Finding the share of Cl replaced by Br that gives LiCl (rock salt) a chosen effective electron mass

The share of Cl replaced by Br is varied until the effective electron mass of LiCl (rock salt), calculated with PBE in GPAW 26.7.0, lies within 0.006 mₑ of 0.439 mₑ. The choice is limited to 0, 25, 50, 75 and 100 %, since runs are possible only there.

The first result, at 75 %, is 0.376 mₑ. This is too low, and one run does not show which way to go, so a second run follows at 50 %. It gives 0.405 mₑ.

A straight line through the last two runs reaches the target at about 21 %. The nearest available setting, 25 %, gives 0.435 mₑ. The search therefore ends, since the result is within the tolerance.

Below, each run appears in the order in which it was made.

```
share replaced (%)	electron mass (mₑ)
75	0.376
50	0.405
25	0.435
```